Suppose we need the transverse strain of CdTe (wurtzite) to be -0.167 %, within 0.030 %. We find the strain along [0001] under uniaxial stress that achieves this by calculating with SCAN in VASP at one setting after another. The available settings are -1, -0.5, +0.5 and +1 %. Any answer therefore has to be one of these values.

At +1 %, the starting point, the calculation yields -0.305 %. The result so far is too low. Since a crystal that is stretched in one direction usually shrinks across it, the next setting should lie on the side that corrects this, so we ran +0.5 %, which gave -0.153 %. The value is within the tolerance, which completes the search after two runs.